We want to find the share of N replaced by C at which Si2GeN4 (Pm) has a lattice parameter a of 7.7996 Å, allowing 0.0030 Å either way. Each run is a calculation with PET-OMat-S+D3(BJ) in UPET 0.3.1. Runs are available at 0, 4.17, 6.25 and 12.5 % and at no other settings.

Starting at 6.25 %, the calculation returns 7.7764 Å. We are below the target, so we need a second point to see the trend. At 0 % we get 7.7409 Å. From a linear estimate through the last two runs we get about 10.3 %, so we run at the nearest available setting, 12.5 %. It gives 7.8002 Å. This result is close enough to the target, so the search stops after three runs.

It helps to collect all the runs in one place, so the table below gives them in the order they were made.

| share replaced (%) | a (Å) |
|---|---|
| 6.25 | 7.7764 |
| 0 | 7.7409 |
| 12.5 | 7.8002 |